# Picking out one of the crystals of space group P-42m by its Young's modulus

Goal: find, among 10 crystals of space group P-42m, a crystal with a Young's modulus of 104 GPa, within 5 GPa. We run r2SCAN in the unnamed code on one candidate at a time. Let's start from what we have: the formation energy of every candidate, known from earlier calculations.

```json
[
  {"candidate": "Al2HgTe4", "formation energy (eV/atom)": -0.468},
  {"candidate": "Ga4SbAs2P", "formation energy (eV/atom)": -0.376},
  {"candidate": "ZnAl2Te4", "formation energy (eV/atom)": -0.572},
  {"candidate": "Zn2CdSb2P4", "formation energy (eV/atom)": 0.174},
  {"candidate": "ScAlGa2N4", "formation energy (eV/atom)": -1.118},
  {"candidate": "Al4SbAs2P", "formation energy (eV/atom)": -0.527},
  {"candidate": "LiCuS", "formation energy (eV/atom)": -0.837},
  {"candidate": "ScAlIn2N4", "formation energy (eV/atom)": -0.864},
  {"candidate": "Al2CdTe4", "formation energy (eV/atom)": -0.568},
  {"candidate": "FeCu3Se2S2", "formation energy (eV/atom)": -0.337}
]
```

Earlier results for crystals of space group P-42m show that those with a higher formation energy mostly have a lower Young's modulus. We can use that to guide the choice. We begin with ScAlIn2N4 and get a Young's modulus of 165 GPa. Since the result is above the target, we pick Al4SbAs2P with its higher formation energy of -0.527 eV/atom. That gives 107 GPa. So this is the crystal we were looking for.